Tuning the density of VCu3SeS3 (R3m) by biaxial strain in the (0001) plane

This study addressed the biaxial strain in the (0001) plane required for a density of 4.14 g/cm³ in VCu3SeS3 (R3m), within 0.01 g/cm³. The density was calculated with SevenNet-l3i5 using SevenNet. Only the settings 0, +0.75, +1.5 and +2.25 % were available for the calculations.

We started at 0 % and obtained 4.24 g/cm³. The result was too high, so the next setting was taken on the side indicated by the relation that stretching a crystal usually lowers its density. +0.75 % was then calculated, giving 4.21 g/cm³.

A linear estimate based on the last two runs gave about +2.50 %, and the next calculation was made at the nearest setting, +2.25 %. It gave 4.14 g/cm³. This met the target of 4.14 g/cm³ within the tolerance, completing the search after three runs.